The aim of this part was to find the pressure at which the density of MgCdSn2O6 (R3) reached 6.333 g/cm³, within 0.020 g/cm³. To answer this, calculations were run with PBE in VASP. Because runs were possible at 0, 3, 6 and 9 GPa only, the search was restricted to this set of settings.

The first run, at 9 GPa, gave 6.599 g/cm³. At this point the value was too high. From physics, pressure raises the density. Following this, 3 GPa was run next and gave 6.345 g/cm³. This result was close enough to the target of 6.333 g/cm³, and the search was stopped after two runs.